I look for the biaxial strain in the (010) plane that gives LaScAl2O6 (Imm2) a volume per atom of 10.67 Å³, within 0.03 Å³. Method: PET-OMat-S+D3(BJ), run in UPET. My choice is limited to 0, +1.5, +3 and +4.5 %.

I begin with 0 % and get 10.30 Å³. So far the result is too low. I know that stretching a crystal usually gives it more volume. That points to +3 %, and there I got 10.68 Å³. That meets the target of 10.67 Å³, and I end the search.